## Determination of the biaxial strain in the (100) plane at which La2ScAlO6 (I4/m) attains a specified band gap

For La2ScAlO6 (I4/m), the biaxial strain in the (100) plane is to be found at which the band gap equals 3.288 eV within 0.007 eV. Runs are made with PBE in CP2K 2026.2. All crystal structures had first been relaxed with PBEsol before the values were calculated. No settings other than 0, +0.5, +1 and +1.5 % are available for runs.

The search is begun at 0 %, where 3.432 eV is found.

The first run was made at an extreme of the available settings, and the value obtained was too high. Only the settings on one side therefore remain, and +1 % is taken next. It gives 3.358 eV.

From a straight line through the two latest points, the target is expected at about +1.95 %. A run at +1.5 %, the nearest possible setting, gives 3.290 eV.

With this result inside the tolerance, the search is complete after three runs.